Finding a crystal with a chosen minimum direct gap among crystals of space group P4/nmm

The task is to find, among 10 crystals of space group P4/nmm, one whose minimum direct gap is 1.07 eV to within 0.10 eV. Each candidate is calculated in turn with LDA in GPAW 26.7.0. The crystal structures used here had been relaxed beforehand with PBEsol. The following table gives the known mean atomic mass of each candidate.

| candidate | mean atomic mass (u) |
|---|---|
| RbMnSb | 87.39 |
| RbNaO | 41.49 |
| BaCuSeF | 74.71 |
| SrClF | 47.36 |
| CsKScAgCl6 | 53.75 |
| BaCuTeF | 86.87 |
| KMnSb | 71.93 |
| CsMnSb | 103.20 |
| NaMgSb | 56.35 |
| CsKInAgCl6 | 60.74 |

Since earlier results for crystals of space group P4/nmm show the minimum direct gap mostly falling as the mean atomic mass rises, we choose candidates with this in mind.

1. A calculation for CsKInAgCl6 comes first and yields 0.62 eV.
2. Since the value is too low, we look for a lower mean atomic mass. NaMgSb, at 56.35 u, gives 1.03 eV.

The result fits the target of 1.07 eV, so this is the crystal we wanted. In all, the search took two runs.